### Selecting among crystals of the CdI2 type by density

Calculations with UPET at the PET-MAD-S 1.6+D3(BJ) level are applied to 13 crystals of the CdI2 type, one at a time, to find a crystal whose density is 2.219 g/cm³ within 0.200 g/cm³. The mean atomic mass of every candidate is already known and is listed in the following table.

```
candidate  mean atomic mass (u)
HfS2                       80.9
CdCl2                      61.1
SiS2                       30.7
ZnI2                      106.4
CaCl2                      37.0
PtO2                       75.7
PbI2                      153.7
MgCl2                      31.7
ZrS2                       51.8
ZrSe2                      83.1
SiSe2                      62.0
MgBr2                      61.4
PtS2                       86.4
```

Earlier results for crystals of the CdI2 type point to a common trend: where the mean atomic mass is higher, the density is mostly higher as well. This relation guided the choice of candidates.

The first calculation, for ZrSe2, returns 5.433 g/cm³.

As the result exceeds the target, the search turns to a crystal with a lower mean atomic mass, namely CaCl2 (37.0 u), and obtains 2.222 g/cm³.

This crystal is therefore the one that was sought, and the search ended there.